Matching a required band gap within crystals of space group P3m1

Goal: pick, from 11 crystals of space group P3m1, a crystal with a band gap of 1.4 eV within 0.1 eV. The band gap comes from PBEsol0 runs in VASP 6.6.1, one candidate at a time. A prior PBE relaxation fixes the structures used here.

The following table gives the mean atomic mass of every candidate.

| candidate | mean atomic mass (u) |
|---|---|
| Al4Ga2Sb4AsP | 70 |
| LiAlO2 | 16 |
| CdHgSeS | 106 |
| LuScO3 | 54 |
| AlGaInAs3 | 73 |
| Al3GaIn2N6 | 39 |
| AlGaInN3 | 42 |
| MgZnO2 | 30 |
| AlGaInSb3 | 96 |
| AlGaInP3 | 51 |
| NaCuCl2 | 39 |

The choice draws on earlier results for crystals of space group P3m1: where the mean atomic mass is higher, the band gap is mostly smaller. The first calculation, for NaCuCl2, returns a band gap of 3.4 eV. To bring the value down, we pick a crystal with a higher mean atomic mass, Al4Ga2Sb4AsP at 70 u. It gives 1.4 eV. The result lies within the tolerance, so this is the crystal we look for, found after two runs.